One candidate at a time, PET-MAD-S 1.6+D3(BJ) calculations in UPET 0.3.1 give the transverse speed of sound of 13 crystals of space group I-4, until one reaches 1.47 km/s within 0.10 km/s. Earlier calculations provide the volumes per atom below for the candidates.

```
candidate   volume per atom (Å³)
ZnBeGaCuS4                 17.37
Mg2SiSnN4                  12.07
GaInAg2S4                  22.63
HfTiS4                     26.19
AlGaAg2Se4                 24.27
Al5Sb4As                   27.66
Ga2CuAgSe4                 22.93
Al5AsN4                    12.20
AlGaAg2S4                  21.02
GaAsS4                     23.40
GaInAg2Te4                 31.77
ZnAlBS4                    18.43
Ga4SbAsP2                  22.43
```

Earlier results for crystals of space group I-4 show that those with a larger volume per atom mostly have a lower transverse speed of sound, which guides the choice.

The first candidate is Ga2CuAgSe4, with a transverse speed of sound of 1.92 km/s. The value is above the target. A candidate with a larger volume per atom, AlGaAg2Se4 at 24.27 Å³, gives 1.78 km/s. Linear estimation from the last two results suggests a volume per atom near 27.24 Å³. Among the remaining crystals, Al5Sb4As with 27.66 Å³ is closest and gives 2.69 km/s. The result for Al5Sb4As runs against the rule of thumb and away from the target, showing that more than the volume per atom counts. The search goes on. Since the value exceeds the target, GaInAg2Te4 follows, with a larger volume per atom (31.77 Å³) and a result of 1.50 km/s. This crystal satisfies the target within tolerance and is the one sought.